Problem: at which biaxial strain in the (0001) plane does the elastic constant C12 of InAlN2 (R3m) reach 94.08 GPa, to within 1.00 GPa? We answer this with PBEsol calculations in Quantum ESPRESSO 7.5. Keep in mind that calculations are available only at -1, -0.5, 0, +0.5 and +1 %, so the answer has to be one of these settings.

At -0.5 %, the first calculation yields 108.70 GPa. Since the result lies above the target and a single run shows no trend, we add a run at -1 %. It gives 113.77 GPa. A linear estimate from the last two points puts the target near +0.94 %. We take the closest setting, +1 %, and obtain 93.97 GPa. The target is met within the tolerance, and the search is complete.